This section searches 10 crystals that contain aluminium for a crystal with a minimum optical phonon frequency of 242.9 cm⁻¹, allowing a deviation of 4.0 cm⁻¹. Calculations with PBEsol in the unnamed plane-wave code are carried out for one candidate after another.

The table below lists the bulk modulus of each candidate, taken from earlier calculations.

```
candidate    structure  bulk modulus (GPa)
TiAlNiCu         F-43m               165.4
NbAl5Ir2        I4/mmm               165.7
AlAg2BS4           I-4                88.1
Al4Ni5Cu        P4/mmm               178.0
ScAl3O6             R3               218.4
AlGa2Au3O6        C2/m               180.4
Ti2AlPt           P3m1               148.7
Al2CS              R3m                97.5
AlGa2In2Sb5      I-4m2                47.7
Al7Sb2As2P3        R3m                70.3
```

Earlier results for crystals that contain aluminium show that those with a higher bulk modulus mostly have a higher minimum optical phonon frequency. This guides the choice of candidates. The first candidate is Ti2AlPt, whose minimum optical phonon frequency comes out as 96.0 cm⁻¹. Since the result is below the target, a crystal with a higher bulk modulus is chosen next. This is AlGa2Au3O6, whose bulk modulus is 180.4 GPa, and its result is 100.0 cm⁻¹. The value falls short of the target. The next choice is ScAl3O6, which has a higher bulk modulus of 218.4 GPa, and the calculation gives 240.2 cm⁻¹. Since this result is within the tolerance of the target value, the search among the candidates is complete.